The aim was to identify which of 12 crystals that contain bismuth had a mean nearest-neighbour distance of 2.50 Å within 0.04 Å. Candidates were calculated one after the other with PBE in SIESTA. The previously known mean atomic mass of the candidates is tabulated below.

```
candidate    structure  mean atomic mass (u)
NaBiS2            R-3m                  74.0
LaBi         rock salt                 173.9
Nb2CuBiO6         Pmm2                  55.4
ScBiO3              Cm                  60.4
LiBiS2            R-3m                  70.0
BaLaBi2Sb2          Cm                 156.3
ScBiN2            C2/m                  70.5
Ag3Bi2SbSe6      P-3m1                 111.4
Ni4CuAgBi2          Pm                 103.0
Si2Bi2O         I4/mmm                  98.0
Na6BiSbO8           P2                  37.3
Mg2AgBiO4       Pmc2_1                  53.7
```

For crystals that contain bismuth, earlier results indicated that the mean nearest-neighbour distance was mostly larger when the mean atomic mass was higher. The choice of candidates followed this trend.

The calculation for Si2Bi2O, the first candidate, yielded 2.15 Å. As the result was too low, Ag3Bi2SbSe6 followed, with a higher mean atomic mass of 111.4 u. It gave 2.89 Å. Drawing a straight line through the last two results gave an estimated mean atomic mass of about 104.3 u. The closest remaining candidate was Ni4CuAgBi2, with 103.0 u, which gave 2.51 Å. This value fell within the tolerance, so the crystal was accepted and the search was concluded.